Which strain along [001] under uniaxial stress gives ZrHfO4 (I4_1/a) a mean nearest-neighbour distance of 2.073 Å, within 0.001 Å? Runs with PET-OMat-S in UPET settle it. The available settings are -2.4, -1.2, 0, +1.2 and +2.4 %, and no others can be run.

The search starts at 0 %, with a result of 2.063 Å. Too low. One point gives no direction, so the next run is at -2.4 %, with 2.074 Å.

That result is close enough to 2.073 Å. The search stops after two runs. Interpolation puts the exact value of 2.073 Å at about -2.18 %.